From a set of 15 crystals of space group P-6m2, a crystal with a density of 13.769 g/cm³ (tolerance 0.400 g/cm³) is sought. The calculations are carried out with PBEsol in GPAW 26.7.0, for one candidate at a time.

For all candidates, the mean atomic mass is available in advance, as shown below.

| candidate | mean atomic mass (u) |
|---|---|
| MgZnSe2 | 62 |
| TaWMo2P4 | 85 |
| Ag6SeC | 92 |
| TiMo3N4 | 49 |
| Pt8SiGe3 | 151 |
| ZrAlInC | 61 |
| Li2CdGe | 50 |
| InCo3NiCu3 | 68 |
| HfCrN2 | 65 |
| Cu3SeS2 | 56 |
| PtRu9 | 110 |
| Mg4Te3Se | 70 |
| SnSbF | 86 |
| CuHg4As3 | 136 |
| Ca3TaAs2C | 66 |

The search is guided by earlier results for crystals of space group P-6m2: in these, a higher mean atomic mass is mostly accompanied by a higher density.

The search begins with Li2CdGe, for which the calculated density is 4.508 g/cm³. This lies below the target. With its higher mean atomic mass of 110 u, PtRu9 is calculated next and gives 13.605 g/cm³. This crystal therefore meets the target of 13.769 g/cm³ within the tolerance and is the one sought.